The goal is the biaxial strain in the (001) plane that brings the mean nearest-neighbour distance of NaLiMn2S4 (Pmm2) to 2.4628 Å, within 0.0007 Å. We calculate with PBE in GPAW. A run is possible at -0.5, 0, +0.5 and +1 %, and at no setting in between or beyond.

A first run at 0 % returns 2.4580 Å. The value so far is too low. Since stretching a crystal usually moves its atoms apart, the search moves to +0.5 %, which gives 2.4627 Å. This value falls within the tolerance of the target, so the search ends here after two runs.